Goal: a density of states near the Fermi level of 0.90 states/eV per atom, within 0.03 states/eV per atom, among 11 films that contain osmium. Candidates are run singly with PBEsol in the unnamed plane-wave code. Earlier calculations provide the following mean nearest-neighbour distances for the candidates.

```
candidate,crystal structure,film,mean nearest-neighbour distance (Å)
Rb2OsBr6(111),Fm-3m,11.9 Å,2.718
Al2RhOs(110),Heusler,4.2 Å,2.565
FeOsMoB4(001),–,"12 Å, Os at the surface",1.968
RuOsB4(110),Pmm2,7.3 Å,1.890
Fe5Os2Si7(110),–,"14 Å, Os at the surface",2.351
ThOs2Si2(100),I4/mmm,4.2 Å,2.477
Ti2FeOs(110),–,"8 Å, Os at the surface",2.527
ScOs2(10-10),P6_3/mmc,8.9 Å,2.605
Pt4Os(10-11),R-3m,4.8 Å,2.551
Mn5Fe3Os2B10(100),–,"7 Å, Os at the surface",1.950
LiOsO3(11-20),R-3c,10.2 Å,1.867
```

Earlier results for films that contain osmium show that those with a larger mean nearest-neighbour distance mostly have a higher density of states near the Fermi level. This guides the choice of the next candidate.

1. The search starts with LiOsO3(11-20): density of states near the Fermi level is 0.44 states/eV per atom.
2. To raise the value, ThOs2Si2(100) (mean nearest-neighbour distance 2.477 Å, so larger) is tried: 0.89 states/eV per atom.

The result lies within the tolerance, so the search stops at this crystal.